You want to know what strain along [0001] under uniaxial stress brings the density of Zr3Al3C5 (P6_3/mmc) to 5.112 g/cm³, give or take 0.005 g/cm³. I find out with PBEsol in the unnamed code. The available runs cover 0, +1, +2 and +3 %, with nothing in between.

I start at 0 % and get 5.211 g/cm³. So far the value comes out too high. I choose +2 % next because stretching a crystal usually lowers its density, and it gives 5.144 g/cm³. From the last two runs, a linear estimate gives about +3.0 %. The nearest available setting is +3 %, and there I get 5.109 g/cm³. This lies within the tolerance, so I stop the search.